**Matching a set band gap across crystals of space group Cc**

This entry searches 16 crystals of space group Cc for a band gap of 2.12 eV. A deviation of 0.20 eV is accepted. Each candidate is calculated in turn with GLLB-SC in GPAW 26.7.0. Before these calculations, all structures were relaxed with PBE. Already known for all candidates is the mean atomic mass. It appears in the table.

```
candidate  mean atomic mass (u)
Ga2Se3                       75
GaSbTe3                     115
ZrSi2N4                      29
Ge2SnN4                      46
HfSi2N4                      42
GeSeS                        61
BiSbTe3                     143
SiGeN2O                      29
BaSbCl                       98
Ga2PbO4                      59
Zn3BeTe4                     89
BiSbS3                       85
AlInO3                       38
Al2GaP3                      36
Ti2N2O                       28
GaSbSe3                      86
```

For crystals of space group Cc, the mean atomic mass and the band gap tend to move in opposite directions. A higher mean atomic mass usually means a smaller band gap. The search uses this pattern.

1. First, BiSbTe3 is calculated. It gives 0.63 eV.
2. The value is too low. The search moves to a lower mean atomic mass. For GaSbTe3, with 115 u, the result is 1.27 eV.
3. If the last two results are joined by a straight line, the target corresponds to a mean atomic mass of roughly 78 u. Among those not yet calculated, Ga2Se3 (75 u) is nearest, and the result is 2.01 eV.

The crystal matches the target within the tolerance. No further candidates are needed.